We want to know the biaxial strain in the (001) plane at which HfTiPb2O6 (Pmm2) has a density of 9.147 g/cm³, to within 0.005 g/cm³. The runs below were done with PBEsol in the unnamed plane-wave code. Calculations are available only at the following settings: -1, -0.5, 0, +0.5 and +1 %.

The search begins with a run at 0 %. The result is 9.126 g/cm³. We know that stretching a crystal usually lowers its density. With the value too low, the next run uses -1 % and gives 9.162 g/cm³.

The last two runs, joined by a straight line, point to about -0.58 %. The nearest available setting is -0.5 %. It gives 9.149 g/cm³. Since this is within the tolerance, the search is complete.